# Determination of the pressure at which Co6WMo (P-6m2) attains a target mean nearest-neighbour distance

The question addressed was at which pressure the mean nearest-neighbour distance of Co6WMo (P-6m2) attains 2.4788 Å, within 0.0040 Å. It was answered by EAM calculations performed with LAMMPS. Only the settings 0, 5, 10, 15 and 20 GPa can be used for the runs.

At 0 GPa, a value of 2.5633 Å was obtained in the first run. A value that is too high has been obtained up to this point. Since pressure usually brings the atoms closer together, the setting 10 GPa is selected next, and the result is 2.5146 Å.

The previous change proved too small. Proceeding in the same direction, a run at 15 GPa was carried out and yielded 2.4944 Å. Drawing a straight line through the last two points yields about 18.9 GPa for the target. The next run was therefore performed at 20 GPa, giving 2.4766 Å. The target of 2.4788 Å is thus met within the tolerance, and the search is ended after four runs.